## Finding the pressure that gives a target lattice parameter c for In3Ag2Au3Pd4 (P-3m1)

The aim is the pressure at which In3Ag2Au3Pd4 (P-3m1) has a lattice parameter c of 11.24 Å (tolerance 0.02 Å). Runs were done with PET-OMat-S in UPET. There are no runs outside 0, 3, 6, 9 and 12 GPa, so intermediate settings cannot be checked.

First run, at 0 GPa: 11.44 Å.

Current result: too high. Pressure usually shortens the lattice parameters, so the correction points one way, and 3 GPa is the next run. It gives 11.34 Å.

A straight line through the last two runs hits the target at about 6.0 GPa. The nearest available setting is 6 GPa, which gives 11.25 Å.

That is close enough to 11.24 Å to be within the tolerance, so no further runs are needed.